We ask at which pressure the Fermi velocity of Y2C (R-3m) reaches 2.285 ×10⁵ m/s, within 0.005 ×10⁵ m/s. PBE calculations in SIESTA 5.4.2 answer this. Calculations are available only at 0, 1.5, 3, 4.5 and 6 GPa.

We start at 0 GPa. This gives 2.185 ×10⁵ m/s. The search began at an end of the available settings. That result falls short of the target. The next candidate is 3 GPa, on the only side left. It yields 2.230 ×10⁵ m/s. A straight line through the last two points meets the target near 6.7 GPa. We take 6 GPa, the nearest setting, which gives 2.282 ×10⁵ m/s. The result lies within the tolerance. The search ends after three runs.